Using VASP and PBEsol+U, we search for the biaxial strain in the (001) plane at which Zn2GaPN4 (I-4) reaches a mean nearest-neighbour distance of 1.7818 Å within 0.0007 Å. Calculations are available only at the following settings: 0, +1, +2 and +3 %.

To start, we try 0 %, which gives 1.7728 Å.

So far the result is too low. We know that stretching a crystal usually moves its atoms apart. Following that, the next run uses +2 % and yields 1.7819 Å. That value lies close enough to the target of 1.7818 Å, and the search stops after two runs.